## The biaxial strain in the (110) plane at which ZnCu2SiTe4 (I-42m) reaches the wanted strain normal to the plane

For ZnCu2SiTe4 (I-42m), we want a strain normal to the plane of 1.21 % (within 0.20 %) and ask which biaxial strain in the (110) plane gives it. Calculations with PBEsol in GPAW were used to find out. Only the settings -3, -1.5, +1.5 and +3 % were possible for the runs.

The first run, at −3 %, gives 2.66 %. So far the value is too high. We know that a crystal that is stretched in a plane usually gets thinner across it, so the next step was −1.5 %, which gave 1.25 %. This is close enough to 1.21 %, and we are done after two runs.